Task: among 11 crystals that contain zinc, find one with a minimum direct gap of 5.316 eV, within 0.100 eV. I compute one candidate at a time, using PBE0@PBE in GPAW. Before computing the values, I relaxed the structures with PBE.

The table gives the known mean atomic mass of every candidate.

| candidate | structure | mean atomic mass (u) |
|---|---|---|
| MgZn2SnO4 | P-42m | 42.22 |
| ZnHgSn2O6 | R3 | 59.94 |
| Ba2ZnBiSb | Ima2 | 134.16 |
| Zn4Te2SeS | Pm | 78.47 |
| CaZn5O6 | Cm | 38.58 |
| Zn3SiO5 | P4/nmm | 33.80 |
| ZnSiO3 | C2/m | 28.29 |
| Li2ZnCdP2 | R3m | 42.27 |
| Mg3Zn5Se7S | Pm | 61.54 |
| K2ZrZnO4 | F-43m | 37.35 |
| ZnF2 | Pbcn | 34.46 |

My choice follows earlier results for crystals that contain zinc, in which the minimum direct gap is mostly smaller where the mean atomic mass is higher.

1. I begin with MgZn2SnO4 and get a minimum direct gap of 2.331 eV.
2. That is below the target. Next is ZnSiO3, with a lower mean atomic mass of 28.29 u. Result: 5.336 eV.

So this is the one, and I stop here.